To find, among 8 crystals of space group P2/m that contain carbon, the one with a lattice parameter c of 7.8215 Å, within 0.1000 Å, I calculated the candidates one by one using LDA in SIESTA 5.4.2.

The mean atomic mass was known beforehand for all candidates, and I have listed it in the table below.

| candidate | mean atomic mass (u) |
|---|---|
| TiTaC2 | 63 |
| NbVC | 52 |
| ZrNbC | 65 |
| NbCrC | 52 |
| ZrTaC2 | 74 |
| TaNbC | 95 |
| HfTaC2 | 96 |
| TaVC2 | 64 |

The choice was guided by earlier results for crystals of space group P2/m that contain carbon, where those with a higher mean atomic mass mostly also have a larger lattice parameter c. I started with TaNbC, whose lattice parameter c came out at 5.3374 Å. The value fell short, so I went on to HfTaC2, whose mean atomic mass of 96 u is higher. It came out at 7.7629 Å. That matches 7.8215 Å, so this crystal is the one the search was after.